Choosing the pressure that gives RuO4 (C2/c) a target minimum direct gap

We search for the pressure that gives RuO4 (C2/c) a minimum direct gap of 2.53 eV within 0.01 eV. The minimum direct gap is calculated with r2SCAN+D3(BJ) in GPAW. Only the settings 0, 1.5, 3 and 6 GPa are available for calculation.

Run 1 is at 0 GPa and gives 2.61 eV. A value that is too high at the end of the range leaves only one direction open. This was the case for the first run. The next run used 1.5 GPa. The calculation gave 2.53 eV. The target is met within the tolerance. The search ends with this run.